Calculations with PBE, run in VASP, are used to find the biaxial strain in the (0001) plane that gives Ta2NbN3 (P-6) a mean nearest-neighbour distance of 2.0771 Å within 0.0020 Å. The runs are restricted to the settings -3.6, -2.4, -1.2 and 0 %. Intermediate values cannot be computed.

At 0 %, the first calculation yields 2.0899 Å. It is known that stretching a crystal usually moves its atoms apart. With the current value too high, this points to -2.4 % as the next setting, which gives 2.0632 Å. Drawing a straight line through the last two results places the target at about -1.2 %. The run is made at -1.2 %, the nearest setting, and gives 2.0764 Å. The result lies within the tolerance of the target value, so the search is complete after three runs.